# Locating the strain along [0001] under uniaxial stress at which AlBiO3 (R3c) attains a given band gap

The task is to find the strain along [0001] under uniaxial stress that brings the band gap of AlBiO3 (R3c) to 2.957 eV within 0.005 eV. To this end, calculations were performed with PW91 in Quantum ESPRESSO. Before the present calculations, PBEsol had been used to relax the crystal structures. The available settings are limited to -2.4, -1.2, 0, +1.2 and +2.4 %, and calculations at intermediate values are not possible.

The initial run was made at 0 % and produced 2.932 eV. As the value is too low and the direction of the dependence is not yet known, a second run followed at +2.4 %, with the result 2.977 eV. A straight line through the last two runs reaches the target at about +1.3 %. The nearest available setting is +1.2 %, which gave 2.959 eV. This lies within the tolerance of the target, and the search is concluded after three runs.

The table below gives the complete record of runs, arranged in the order in which they were made.

```
strain (%)	band gap (eV)
0	2.932
2.4	2.977
1.2	2.959
```